To locate the strain along [0001] under uniaxial stress at which SiC (R3m) attains a band gap of 1.546 eV within 0.020 eV, we performed PBE calculations in VASP at several settings. Within the present set of calculations, the setting can take only the values -3.6, -2.4, -1.2 and 0 %, and values in between are not accessible.

The first run, at -1.2 %, gives 1.789 eV.

This value is too high, and since a single run does not show which way to go, a second run is made at 0 %. It gives 1.856 eV.

The last step went the wrong way, so the next run is made on the other side, at -2.4 %, and gives 1.672 eV.

Drawing a straight line through the two most recent results, we estimate that the target is reached near -4.0 %. We therefore run at -3.6 %, the closest available setting, and obtain 1.539 eV.

With this value inside the tolerance, the search is complete after four runs.